Calculations with vdW-DF-cx, run in SIESTA 5.4.2, are made one candidate at a time to find which of 12 crystals that contain hafnium reaches a mean nearest-neighbour distance of 2.8412 Å, within 0.0300 Å.

The candidates and their known values of the mean atomic mass are given below.

```
candidate	structure	mean atomic mass (u)
HfSiSnC	Pmm2	84.32
HfTaMoC3	C2/m	81.90
HfTe2	CdI2 type	144.56
HfTaSe4	P2/m	112.55
HfSnS4	P-3m1	70.91
HfSi2	Cmcm	78.22
BaCaHf2O6	P4mm	63.04
HfV	CsCl type	114.72
Hf5NbN6	P2/m	89.12
HfPtS4	P2/m	83.64
HfTaMoC3	C2/c	81.90
HfSiO4	Pmma	45.10
```

Within crystals that contain hafnium, those with a higher mean atomic mass have mostly shown a larger mean nearest-neighbour distance in earlier results, and this guides the search. The first candidate is HfPtS4, and its mean nearest-neighbour distance comes out as 2.4503 Å. To bring the value up, the search moves to a higher mean atomic mass. With 114.72 u, HfV is chosen, and it gives 2.8383 Å. This is the crystal that was sought, and no further candidates need to be checked.